Finding the biaxial strain in the (001) plane that gives ZnS (zinc blende) the wanted maximum zone-centre phonon frequency without LO shift

So, for ZnS (zinc blende), we're looking for the biaxial strain in the (001) plane where the maximum zone-centre phonon frequency without LO shift comes out at 277 cm⁻¹, within 1 cm⁻¹. Each run is a PBEsol calculation in Quantum ESPRESSO. Here the choice is fixed in advance: a run is possible at -1.2, 0, +1.2 and +2.4 % and at no other setting.

First we try -1.2 %, which gives 288 cm⁻¹. Look at where we started: an end of the range, and the value was already too high. Only one direction is left, so we go to +1.2 %, which gives 277 cm⁻¹. So we are within the tolerance of the target and can stop here.